### Finding the biaxial strain in the (0001) plane at which NaTiBrN (R3m) has a desired volume per atom

To establish the biaxial strain in the (0001) plane at which the volume per atom of NaTiBrN (R3m) equaled 16.44 Å³ to within 0.06 Å³, a series of AM05 calculations was run in SIESTA 5.4.2. Only the settings -1.5, 0, +1.5 and +3 % were available for the calculations.

At 0 %, the initial run resulted in 16.05 Å³.

The result was too low, so the next setting was taken on the side indicated by the relation that stretching a crystal usually gives it more volume. +1.5 % was then calculated, giving 16.43 Å³.

The target was met at +1.5 %, with 16.43 Å³, after two runs.